Calculations with PBEsol in GPAW 26.7.0 are made for one candidate at a time, to find which of 13 crystals of space group C2 has a band gap of 0.414 eV within 0.060 eV. The table below lists the formation energy of the candidates as known from earlier calculations.

| candidate | formation energy (eV/atom) |
|---|---|
| Ti2TaAl2W3 | −0.123 |
| AlGa3Ag4Se8 | −0.449 |
| HfSn3Se2S6 | −0.650 |
| MgHg2Se3 | −0.514 |
| Ga2Cu2SeS3 | −0.574 |
| SiGe2S6 | −0.365 |
| TiNbSi2Ge2 | −0.555 |
| CdCu2SnSe2S2 | −0.388 |
| Ag4SiGePb2S8 | −0.252 |
| HfTiSe2S2 | −0.989 |
| Ta2NbSi3Ge3 | −0.472 |
| TiNiSi2Ge2 | −0.194 |
| Li6HS2Br | −1.081 |

It is known from earlier results for crystals of space group C2 that the band gap is mostly smaller when the formation energy is higher. The search is directed accordingly.

The first candidate is CdCu2SnSe2S2, for which a band gap of 0.000 eV is obtained. The value lies below the target. The next candidate, MgHg2Se3, has a lower formation energy (−0.514 eV/atom) and yields 0.754 eV. The last two results, joined by a straight line, suggest a formation energy of about −0.457 eV/atom. Among those left, AlGa3Ag4Se8 (−0.449 eV/atom) is closest, and it gives 0.423 eV. This crystal is therefore the one sought, and the search is ended.